Using PBE in VASP, the biaxial strain in the (0001) plane was adjusted from run to run to bring the in-plane stress of MgZn3O4 (P3m1) to 1.001 GPa, within 0.200 GPa. The available settings are limited to -1, -0.5, +0.5 and +1 %.

A first calculation at -1 % returns -2.130 GPa. The current value is too low, and more stretching needs more tensile stress. The search therefore continued with -0.5 %, which produced -1.040 GPa. The last two runs, joined by a straight line, point to about +0.44 %. Taking the nearest available setting, +0.5 %, gives 1.015 GPa. The result falls within the tolerance, which completes the search.